## Adjusting the biaxial strain in the (001) plane to set the density of Li2AlGaO4 (C2/m)

Using PBE in VASP 6.6.1, we look for the biaxial strain in the (001) plane that gives Li2AlGaO4 (C2/m) a density of 4.09 g/cm³, within 0.01 g/cm³. For this question the available settings are 0, +1, +2 and +3 %, and the answer must be drawn from among them.

A first calculation at 0 % yields 4.15 g/cm³.
The value so far is too high. Since stretching a crystal usually lowers its density, the next setting lies on the side that corrects this, and it is +2 %. It gives 4.04 g/cm³.
The last two runs, joined by a straight line, point to roughly +1.1 %. At +1 %, the nearest available setting, the result is 4.09 g/cm³.
With this result inside the tolerance, the search is complete. It took three runs.

The following table summarizes the runs just described, listed in the order in which they were made.

| strain (%) | density (g/cm³) |
|---|---|
| 0 | 4.15 |
| 2 | 4.04 |
| 1 | 4.09 |